# Search among crystals that contain phosphorus for a given Debye temperature

The task is to find, among 12 crystals that contain phosphorus, one with a Debye temperature of 290.04 K to within 10.00 K. Candidates are calculated one by one with SevenNet-0 in SevenNet 0.13.0.

Each candidate's mean atomic mass, known beforehand, is given in the table below.

| candidate | structure | mean atomic mass (u) |
|---|---|---|
| BP | zinc blende | 20.9 |
| In4As3P | P3m1 | 89.4 |
| TiSiP2O | Cc | 30.8 |
| Bi4PIO4 | C2/m | 105.8 |
| GaIn4As4P | Imm2 | 86.0 |
| BaFe2AsP | I4mm | 71.0 |
| TaNb5As2P4 | Imm2 | 76.6 |
| Sr2Ti2P2OF2 | I4/mmm | 43.0 |
| In2SbP | P4/mmm | 95.6 |
| Li3P | Fm-3m | 12.9 |
| Ga3InSb2P2 | R3m | 78.7 |
| Al3In3Sb2As3P | P31m | 77.1 |

For crystals that contain phosphorus, earlier calculations indicate that the Debye temperature is mostly lower where the mean atomic mass is higher. The selection of candidates follows this trend.

Li3P is taken first. Its Debye temperature is 515.08 K. With the result above the target, BaFe2AsP follows, having a mean atomic mass of 71.0 u, which is higher. Its result is 281.66 K. As the value meets the target of 290.04 K within the tolerance, the search ends with this crystal.